This entry records a search over biaxial strain in the (10-10) plane for YNi4B (P6/mmm). The target is a volume per atom of 12.36 Å³, within 0.03 Å³, and each run is a PET-OMAD-S calculation in UPET 0.3.1. The available runs cover 0, +1.2, +2.4 and +3.6 % and nothing in between.

The first run, at 0 %, gives 11.98 Å³. At this point the value was too low, and it is known that stretching a crystal usually gives it more volume. Following that, I tried +1.2 %, which gave 12.13 Å³. A linear estimate gives about +3.0 %. The nearest available setting is +3.6 %, and there the value is 12.53 Å³. The linear estimate from the last two points is +2.6 %. I take +2.4 % as the nearest available setting. It gives 12.34 Å³. That is within the tolerance, so I ended the search here after four runs.